This search looks for the share of Cd replaced by Mn at which the maximum gap near the Fermi level of CdS (wurtzite) comes to 0.899 eV, within 0.040 eV. Each run uses LDA in SIESTA. Only the values 0, 5.56, 12.5 and 25 % can be sampled in the calculations.

The search begins at 25 %, which gives 0.242 eV. Run one used the outermost setting, and the value came out too low. The remaining settings are all on one side. The search moved to 12.5 %. This run gave 0.791 eV. The step went the right way. Going further, to 5.56 %, gives 0.886 eV. This value is close enough to the target. The search is complete after three runs.